Finding the strain along [001] under uniaxial stress that gives ZnO (zinc blende) a set transverse strain

Which strain along [001] under uniaxial stress gives ZnO (zinc blende) a transverse strain of 1.0 %, within 0.1 %? Each run is a PBE+D3(BJ) calculation in SIESTA. Only the settings -2, -1, +1 and +2 % are open for runs.

The first run, at +1 %, gives -0.4 %. The value so far is too low. Since a crystal that is stretched in one direction usually shrinks across it, the next setting is -2 %, which gives 1.0 %. That lies close enough to the target of 1.0 %, and the search stops here after two runs.